Among 15 crystals that contain phosphorus, we look for a density of 3.41 g/cm³, to within 0.20 g/cm³, running SevenNet-0 in SevenNet for one candidate after another. The table below lists the mean atomic mass of each candidate, which is already known.

\begin{tabular}{lrr}
\hline
candidate & structure & mean atomic mass (u) \\
\hline
Na4CuAuP2 & C2/m & 51.80 \\
Ba3ZnP2S & P4/mmm & 81.63 \\
Al3SbAsP & Cm & 51.43 \\
EuZn2AsP & P3m1 & 77.72 \\
Hf2PC & R3m & 99.99 \\
Na4Zn4AsP3 & P-43m & 43.44 \\
Al2Ga2SbP3 & Pm & 51.01 \\
Al5As3P2 & R3m & 42.16 \\
TaNbAsP & Pmm2 & 94.94 \\
AlP & zinc blende & 28.98 \\
Ga2AsP & P-4m2 & 61.34 \\
Ca3AsPO8 & R3m & 27.24 \\
In2PN & R3m & 68.66 \\
NiP2O6 & P-31m & 24.07 \\
AlGa4PN4 & Imm2 & 39.29 \\
\hline
\end{tabular}

For crystals that contain phosphorus, a higher mean atomic mass has mostly gone with a higher density in earlier results. The choice is guided by that.

The first candidate is In2PN, and its density comes out as 5.48 g/cm³. Above target, so the search moves to a lower mean atomic mass: Na4Zn4AsP3 at 43.44 u gives 3.60 g/cm³. This is the crystal that was looked for. It meets 3.41 g/cm³, and the search needed two runs.